The task in this exercise is to find the biaxial strain in the (10-10) plane that brings the effective hole mass of GaS (R-3m) to 0.46 mₑ, to within 0.01 mₑ, using HSE06+D3 as implemented in VASP. Calculations are available only at the following settings: -2, -1, 0, +1 and +2 %.

We begin at 0 % and obtain 0.52 mₑ. So far the value is above the target. A second point at +2 % gives 0.60 mₑ. That step went the wrong way, so the next run is at -1 %, on the other side. It gives 0.49 mₑ. Next, a straight line through the two latest points suggests about -1.8 %. The nearest available choice, -2 %, yields 0.46 mₑ. Since this result is within the tolerance of the target, no further run is needed.